The goal: among 10 crystals that contain magnesium, find an elastic constant C33 of 83.13 GPa. Within 2.00 GPa is fine. The elastic constant C33 comes from LDA, run in SIESTA 5.4.2, candidate by candidate. First, the volume per atom of each candidate. These come from earlier calculations.

| candidate | structure | volume per atom (Å³) |
|---|---|---|
| Mg5TeSe4 | I-4m2 | 27.0 |
| MgZnPI | P3m1 | 26.4 |
| Mg2HgAsP | P3m1 | 20.2 |
| Mg3Sb2 | P-3m1 | 25.4 |
| MgZnSe2 | P-6m2 | 22.8 |
| CaMg2Bi2 | P-3m1 | 28.6 |
| Mg2ZnCdO4 | R-3m | 10.0 |
| BaMg2Bi2 | P-3m1 | 32.6 |
| MgCdHgS3 | P3m1 | 23.7 |
| SrMg2Bi2 | P-3m1 | 30.4 |

For crystals that contain magnesium, a larger volume per atom mostly goes with a lower elastic constant C33. That is what earlier results show. So it guides our choice. Let's begin with MgZnSe2. We get 100.20 GPa. Too high. So next we want a larger volume per atom. That's MgCdHgS3, at 23.7 Å³. It gives 94.75 GPa. Above target. Next is Mg3Sb2, whose volume per atom is larger, at 25.4 Å³. We get 84.22 GPa. That is close enough to 83.13 GPa. We are done after three runs.